We run VASP 6.6.1 with PBEsol on Ga2InBi2P (I-4m2) and change the biaxial strain in the (001) plane until the volume per atom lands on 28.879 Å³, within 0.080 Å³. We can only run calculations at -3, -1.5, 0, +1.5 and +3 %, so those are the settings we have to work with.

The first run, at 0 %, gives 29.240 Å³. Right now we are too high. Here the physics helps: stretching a crystal usually gives it more volume. That points us to -3 %, which gives 28.473 Å³. The linear estimate from the last two runs puts the target at about -1.4 %. So we go to -1.5 %, the nearest setting we have, which gives 28.843 Å³. We are within the tolerance now, so we can stop. In total it takes three runs.